Question: for which share of Cd replaced by Hg is the lattice parameter a of ZnCd5Te3Se3 (Cm) equal to 16.767 Å, within 0.005 Å? I settle it with calculations at the SevenNet-l3i5 level in SevenNet 0.13.0. For the calculations, I am limited to 0, 20, 60, 80 and 100 %.

My first calculation is at 80 %, and the result is 16.737 Å.

This is too low, and one run does not tell me which way to go, so I try 60 %. It gives 16.707 Å.

The direction was wrong, so my next run is at 100 %, on the opposite side, giving 16.770 Å.

With this I have met the target of 16.767 Å after three runs.

I estimate by interpolation between the runs that exactly 16.767 Å corresponds to about 98.2 %.

Here is the full list of runs, kept in the order I ran them.

```
share replaced (%)   a (Å)
80                  16.737
60                  16.707
100                 16.770
```